## Crystals that contain tantalum: a search by density of states near the Fermi level

The candidates are 10 crystals that contain tantalum. The goal is a density of states near the Fermi level of 0.429 states/eV per atom, within 0.020 states/eV per atom. We calculate the density of states near the Fermi level of one candidate after another, with PBEsol in FLEUR. The geometries used here were relaxed with another method, rev-vdW-DF2.

The table below gives the known mean atomic mass of each candidate.

```
candidate,structure,mean atomic mass (u)
TiTaTe3Se,P3m1,115.1
TaMoTe2S2,P-6m2,99.4
TaMoSe4,P-6m2,98.8
TaWSe4,P2/m,113.4
TaSe2,CdI2 type,113.0
TaPtSe4,P2/m,115.3
TaWTe3Se,P3m1,137.8
TaSnTe3Se,P3m1,126.9
TaMoS4,P-6m2,67.5
TaNbTe3Se,P3m1,122.6
```

Earlier results for crystals that contain tantalum help here. In these, the density of states near the Fermi level is mostly higher when the mean atomic mass is higher.

Start with TaSe2. The result is 0.507 states/eV per atom. That is too high. So a crystal with a lower mean atomic mass is next: TaMoSe4, with 98.8 u. It gives 0.433 states/eV per atom. This crystal fits. The search stops here.